At which biaxial strain in the (001) plane does ZnS (zinc blende) attain a band gap of 1.805 eV within 0.010 eV? I address this question with PBE in CP2K 2026.2. I could only run calculations at 0, +0.8, +1.6 and +2.4 %, so the answer is restricted to these settings.

At 0 %, the first calculation yields 1.943 eV. My first result, obtained at one limit of the settings, exceeded the target. With only one direction left to explore, I ran +0.8 % next and obtained 1.875 eV. A linear estimate from the last two points gives about +1.62 %. I therefore run at +1.6 %, the nearest available setting, and get 1.809 eV. The result agrees with 1.805 eV within the tolerance, which concluded the search. In total I made three runs.

For completeness, I list every run in the sequence in which it was carried out.

```
strain (%)  band gap (eV)
0                   1.943
0.8                 1.875
1.6                 1.809
```